Which of 12 point defects in crystals that contain sulfur has a change in volume per atom of 1.155 %, within 0.200 %? The change in volume per atom is calculated with PBEsol in Quantum ESPRESSO, one candidate at a time.

The table below lists the distance to the site's neighbours for each candidate, taken from earlier calculations.

```
candidate   crystal structure                                                              defect  mean distance to neighbours (Å)
CuInS2                  I-42d                                          Pb-doped, cell of 32 atoms                           2.7725
Zr2CS                P6_3/mmc                                           N-doped, cell of 32 atoms                           2.5019
Ti5S8                    C2/m                                           N-doped, cell of 26 atoms                           2.0381
Mg6ZnS7                  R-3m                                                            16.7% Al                           2.5019
MnS                      R-3m                                          Cu-doped, cell of 28 atoms                           2.4687
ScNbCS                    R3m                                                             14.3% B                           2.2851
AlInS3               P6_3/mmc                                                              25% Sn                           2.6937
ZnCd3Se2S2               P3m1                                           I-doped, cell of 32 atoms                           2.9433
Cd3Se2S                 P-3m1                                          As-doped, cell of 24 atoms                           2.7544
YCuSO                    Pmm2  F-doped, +1.6% biaxial strain in the (001) plane, cell of 32 atoms                           2.6570
ZnHgS2                   P3m1                                                              25% Ga                           2.3538
MgZn2S3                   R3m                                          Cu-doped, cell of 24 atoms                           2.2902
```

For point defects in crystals that contain sulfur, earlier results suggest that the change in volume per atom tends to be larger when the distance to the site's neighbours is larger. We let this guide the search. We start with Mg6ZnS7 with 16.7% Al. The calculation gives −0.405 %. Too low. We therefore choose AlInS3 with 25% Sn, whose distance to the site's neighbours is larger (2.6937 Å), and find 1.045 %. We have found the crystal we were looking for, which ends the search.